Calculations with PBEsol in Quantum ESPRESSO were used to find the share of P replaced by N that brings the density of LiZnP (half-Heusler) to 3.785 g/cm³ within 0.060 g/cm³. Within this data set, the setting takes the values 0, 25, 50, 75 and 100 % only.

The search starts at 100 %, with a result of 5.026 g/cm³. A value that is too high at the very end of the range leaves only the settings on one side to be tried, and the search accordingly moved to 75 %, where the result was 4.594 g/cm³. Drawing a straight line through the last two points places the target at about 28 %. The run at 25 %, the nearest available setting, gives 3.951 g/cm³. Moving on in the same direction to 0 % gives 3.781 g/cm³. This value lies within the tolerance of the target, and the search stops here. Interpolation between the runs places exactly 3.785 g/cm³ at about 0.6 %.

All runs are summarized in the table below, in the sequence in which they were carried out.

```json
[
  {"share replaced (%)": 100, "density (g/cm³)": 5.026},
  {"share replaced (%)": 75, "density (g/cm³)": 4.594},
  {"share replaced (%)": 25, "density (g/cm³)": 3.951},
  {"share replaced (%)": 0, "density (g/cm³)": 3.781}
]
```